## Finding the pressure that gives CsCl (rock salt) the required electronic permittivity

The question is at which pressure the electronic permittivity of CsCl (rock salt) reaches 2.63, within 0.02. We answer it with PBEsol calculations in VASP. For this question, the choice is limited to 0, 1.5, 3 and 6 GPa, since those are the only settings at which runs are possible.

At 0 GPa, the result is 2.50. We began at the edge of the range of settings, and the value fell short. The search can only continue on the remaining side, and the next candidate is 1.5 GPa, giving 2.62. This falls inside the tolerance, so no further runs are needed. In total the search took two runs.